Among 13 crystals that contain gallium, the one sought has a band gap of 4.50 eV, allowing 0.20 eV. Its band gap is obtained candidate by candidate with HSE06@PBE in GPAW. All structures were first relaxed with PBEsol. Below, the candidates appear with their mean atomic mass, which is known in advance.

```
candidate,structure,mean atomic mass (u)
YAlGa2N4,P-42m,38.9
AlGaAg2O4,Pc,47.1
GaAlSb2,F-43m,85.1
Ga3In2N5,C2,50.9
GaInBi2S6,P-6m2,79.5
Al2GaInO6,P-3m1,33.5
Al3Ga2P5,Imm2,37.5
BaGaBO3F2,P6_3/m,38.0
AlGa2AsP2,I-4m2,50.5
Zn3AlGa2In3O12,Cm,42.8
Sr2CaGa3Ge3H3,R3,53.8
GaAlSb2,Pmc2_1,85.1
NaGaSi2O6,C2/c,24.5
```

Within crystals that contain gallium, earlier results link a higher mean atomic mass to a smaller band gap in most cases, which guides the choice of candidates.

The first candidate is AlGaAg2O4, with a band gap of 1.99 eV.

The value is below the target. A candidate with a lower mean atomic mass, NaGaSi2O6 at 24.5 u, gives 6.28 eV.

On a straight line through the previous two results, the target falls at a mean atomic mass of about 33.9 u. Next is Al2GaInO6 (33.5 u), giving 4.38 eV.

The search ends here, since this crystal meets the target of 4.50 eV.